The goal here is to find the pressure at which NiRuSi2 (P4/mmm) has a Fermi velocity of 4.820 ×10⁵ m/s, within 0.009 ×10⁵ m/s. We answer this with PBEsol, using Quantum ESPRESSO. The set of allowed settings is limited to 0, 1.5, 3 and 6 GPa.

At 6 GPa, the first run gives a value of 4.963 ×10⁵ m/s. The first run used a setting at one end of the range, and its value came out too high. Only settings on one side remain, so the next run uses 1.5 GPa. It gives 4.818 ×10⁵ m/s. This meets the tolerance, and the search finishes. For exactly 4.820 ×10⁵ m/s, interpolation between the runs gives a setting of about 1.56 GPa.